Exercise: at which biaxial strain in the (110) plane does the density of Ga2Pt (antifluorite) reach 10.85 g/cm³, within 0.02 g/cm³? We answer this with PBEsol calculations in the unnamed plane-wave code. Consider only -3, -2, -1 and 0 %, since runs at any other setting are not possible here.

Start with -3 %. The result is 10.98 g/cm³. With the value too high, the next setting is chosen on the side indicated by the fact that stretching a crystal usually lowers its density. This is -1 %, and the result is 10.80 g/cm³.

A straight line through the last two runs reaches the target at about -1.6 %. The nearest available setting is -2 %, which gives 10.88 g/cm³. The target 10.85 g/cm³ is bracketed by the adjacent settings -2 % and -1 %, but no setting gives a result within the tolerance. Of the two, -2 % is closer, at 10.88 g/cm³. A linear estimate places the target at about -1.6 %.

The complete sequence of runs is summarized below.

| strain (%) | density (g/cm³) |
|---|---|
| -3 | 10.98 |
| -1 | 10.80 |
| -2 | 10.88 |